Here we search for the share of N replaced by C that brings the volume per atom of TaN (WC type) to 10.79 Å³ within 0.04 Å³, using r2SCAN in the unnamed plane-wave code. The available settings are 0, 33.3, 66.7 and 100 %, and no others can be used for a run.

We begin with 33.3 %, which gives 10.98 Å³. Since the result is too high and one run gives no direction, we add a run at 100 %. It gives 11.50 Å³.

Fitting a straight line through the last two results gives about 9 %. The next run is at 0 %, as close as we can get, and it gives 10.77 Å³. Since this lies within the tolerance, we stop here.

All the runs above appear in the table below, in the order in which they were performed.

```
share replaced (%)	volume per atom (Å³)
33.3	10.98
100	11.50
0	10.77
```